**Effect of share of Sb replaced by As on the band gap of ScSbTe2Se (single layer)**

The aim is to find the share of Sb replaced by As at which the band gap of ScSbTe2Se (single layer) reaches 0.81 eV, within 0.02 eV. This is determined by calculations with PBE in FLEUR. The setting can take only the values 0, 33.3, 66.7 and 100 %, and no others are available for calculation.

A first calculation at 33.3 % gives a value of 0.76 eV. With the value too low and the trend unknown, the next run is placed at 100 %, giving 0.51 eV.

The change moved away from the target. A run on the opposite side, at 0 %, gives 0.82 eV. This satisfies the tolerance. In total the search comprised three runs. Interpolation between the runs places exactly 0.81 eV at about 5.5 %.